### Screening crystals that contain cadmium by minimum direct gap

Search among 10 crystals that contain cadmium for a minimum direct gap of 0.92 eV, within 0.08 eV. Each candidate is calculated separately with PBEsol, using the unnamed plane-wave code. Earlier calculations give the formation energy for each candidate, as listed below.

```json
[
  {"candidate": "SrCdSn2P4 (I-4)", "formation energy (eV/atom)": -0.213},
  {"candidate": "BeCd2Se3 (P3m1)", "formation energy (eV/atom)": -0.543},
  {"candidate": "ZnCd5Se3S3 (P3m1)", "formation energy (eV/atom)": -0.615},
  {"candidate": "Mg2Cd2HgTeSe4 (C2)", "formation energy (eV/atom)": -0.686},
  {"candidate": "Mg2Zn2CdSe5 (I-4m2)", "formation energy (eV/atom)": -0.854},
  {"candidate": "Zn5CdTe6 (P31m)", "formation energy (eV/atom)": -0.390},
  {"candidate": "Cd4Se3S (Cm)", "formation energy (eV/atom)": -0.583},
  {"candidate": "CdTiO3 (R3c)", "formation energy (eV/atom)": -2.313},
  {"candidate": "CdSiO3 (R-3)", "formation energy (eV/atom)": -2.090},
  {"candidate": "Cd5HgSeS5 (P31m)", "formation energy (eV/atom)": -0.558}
]
```

The choice is guided by earlier results for crystals that contain cadmium: in these, a higher formation energy mostly comes with a smaller minimum direct gap.

We start with ZnCd5Se3S3. The result is 0.56 eV. The value is below the target. The next candidate, Mg2Zn2CdSe5, has a lower formation energy of -0.854 eV/atom and yields 1.36 eV. A line through the last two points meets the target at a formation energy of about -0.723 eV/atom. Mg2Cd2HgTeSe4, with -0.686 eV/atom, lies closest and yields 0.88 eV. This crystal meets the target 0.92 eV within the tolerance, so it is the one sought. The search ends after three runs.